For FeNi3 (Cu3Au type), find the pressure that gives a Drude plasma energy of 5.918 eV, within 0.003 eV. Method PBEsol, program VASP. The settings are limited to 0, 2.5, 5 and 7.5 GPa.

Start at 0 GPa, giving 5.910 eV. Value too low at the extreme setting of the first run. That leaves settings on one side only. Next: 5 GPa, giving 5.963 eV. Target bracketed by 0 GPa and 5 GPa. Run at 2.5 GPa, between them: 5.918 eV. The target of 5.918 eV is met within tolerance, so the search stops here.